We want to find the biaxial strain in the (010) plane that brings the strain normal to the plane of Zr3NbMo2N6 (Cm) to 0.57 %, with a tolerance of 0.06 %, using r2SCAN calculations in VASP. Only the settings -1, -0.5, +0.5 and +1 % are open to calculation, so the search proceeds over this list alone.

Our first run is made at +0.5 %, and it gives -0.29 %. So far the value is too low. Since a crystal that is stretched in a plane usually gets thinner across it, the next setting should lie on the side that corrects this, and we therefore try -0.5 %, which gives 0.30 %. A straight line through the last two runs reaches the target at about -0.96 %. The nearest available setting is -1 %, and it gives 0.61 %. This falls within the tolerance, and with it the search ends after three runs in all.